### Finding a crystal with a target transverse speed of sound among crystals of two elements

We screen 13 crystals of two elements for a transverse speed of sound of 4.779 km/s, allowing 0.100 km/s, with sequential optB88-vdW calculations in CP2K. For every candidate, the mean atomic mass is already known and appears in the table below.

| candidate | mean atomic mass (u) |
|---|---|
| AlAg3 (Cu3Au type) | 87.65 |
| PbSe (rock salt) | 143.09 |
| HfN (rock salt) | 96.25 |
| SnC (zinc blende) | 65.36 |
| PtP2 (Pa-3) | 85.68 |
| CaS (rock salt) | 36.07 |
| ZnS (rock salt) | 48.72 |
| BP (zinc blende) | 20.89 |
| SiGe (wurtzite) | 50.36 |
| ScPd3 (Cu3Au type) | 91.05 |
| LaAg (CsCl type) | 123.39 |
| NbN (NiAs type) | 53.46 |
| MgS (rock salt) | 28.18 |

The choice of candidates follows a trend seen in earlier results for crystals of two elements. In these, a higher mean atomic mass usually comes with a lower transverse speed of sound. The first candidate is CaS, whose transverse speed of sound comes out at 4.074 km/s. The value falls short of the target. We therefore choose BP, whose mean atomic mass is lower at 20.89 u, and obtain 7.474 km/s. From a straight line through the two most recent results, the target corresponds to a mean atomic mass of about 32.92 u. The closest remaining crystal is MgS (28.18 u), with a result of 4.823 km/s. The value matches the target of 4.779 km/s within the tolerance, so this crystal ends the search after three runs.